## Finding the pressure that gives Ta3Al3C5 (P6_3/mmc) a target change in volume per atom

For Ta3Al3C5 (P6_3/mmc), the pressure giving a change in volume per atom of -6.020 % within 0.300 % is sought through PBEsol calculations in VASP. Within this study, simulations are restricted to 5, 10, 15 and 20 GPa.

Initially, at 15 GPa, the value is -5.340 %. Above target after one run, the search continues at 10 GPa, with a result of -3.724 %.

Since the previous step moved away from the target, the search turns to 20 GPa, yielding -6.829 %. No setting meets the tolerance. The target of -6.020 % lies between the results for the neighbouring settings 15 GPa and 20 GPa, yet neither is close enough. The closest is 15 GPa, with -5.340 %. A straight line between the two results reaches the target at about 17.3 GPa.